### Screening films with (11-20) faces by electron affinity

Question: which of 14 films with (11-20) faces has an electron affinity of 1.07 eV, within 0.10 eV? We calculate the electron affinity with HSE06 in VASP 6.6.1, one candidate at a time. Before these calculations, the structures had been relaxed with PBEsol.

From earlier calculations, the band gap of each candidate is already known:

```
candidate         crystal structure                     film  band gap (eV)
YScIn2N4(11-20)                   –    7 Å, Y at the surface          2.146
Hg3Te2Se(11-20)                P3m1                    6.8 Å          1.380
GaInSbP(11-20)                 P3m1                    8.4 Å          1.722
BaTiSe3(11-20)                 P3m1                    4.5 Å          2.545
Al2PN(11-20)                    R3m                    5.2 Å          1.662
SnC(11-20)                 wurtzite          7.1 Å, H-capped          3.600
BN(11-20)                  wurtzite                    5.1 Å          5.377
Ge4SnTe4S(11-20)                R3m                    6.3 Å          0.763
Si3Sn(11-20)                   P3m1          6.0 Å, H-capped          2.768
CdHg2Se3(11-20)                P3m1                    6.5 Å          1.715
Ge2TeS(11-20)                   R3m                    8.0 Å          1.165
Al5Sb3As2(11-20)                  –  11 Å, As at the surface          1.850
KScO2(11-20)                   R-3m                    9.6 Å          3.688
GaAs(11-20)                wurtzite                    4.0 Å          2.476
```

The choice is guided by earlier results for films with (11-20) faces, in which a larger band gap mostly meant a smaller electron affinity.

The first crystal calculated is Ge4SnTe4S(11-20). Result: 4.16 eV. The result is above the target, so we move to a larger band gap. KScO2(11-20) has 3.688 eV and gives 1.05 eV. That fits, so the search stops with this crystal after two runs.